# Which biaxial strain in the (0001) plane gives GaInAs2 (P3m1) the right density

We want to find the biaxial strain in the (0001) plane at which GaInAs2 (P3m1) has a density of 5.226 g/cm³, give or take 0.006 g/cm³. To get there, we run PET-OMat-S in UPET. We can only run it at -1.5, -1, -0.5 and 0 %, so those are the settings to pick from.

First try: 0 %, which gives 5.186 g/cm³. So far the result is too low. The physics helps here: stretching a crystal usually lowers its density. Following that, we pick -1 %, which comes out at 5.271 g/cm³. If you draw a straight line through the last two points, it reaches the target near -0.47 %. So we go to -0.5 %, the closest available, and get 5.229 g/cm³. This is close enough to 5.226 g/cm³, within the tolerance, so the search is done after three runs.